# Tuning the pressure to reach a chosen Drude plasma energy for ScAl3 (Cu3Au type)

The exercise asked at which pressure the Drude plasma energy of ScAl3 (Cu3Au type) reached 5.707 eV, within 0.010 eV. Calculations with PBE in VASP were used to answer it. The available settings were 0, 4, 8 and 12 GPa, and no calculations were made between or beyond them.

At 8 GPa, the first calculation gave 5.899 eV. The value was too high. Since one run could not tell us the direction, we tried 12 GPa next and obtained 5.993 eV. According to a straight line through the two latest points, the target lay near −0.2 GPa. A run at 0 GPa, as close to this as possible, gave 5.703 eV. With the result inside the tolerance around the target of 5.707 eV, the search finished after three runs.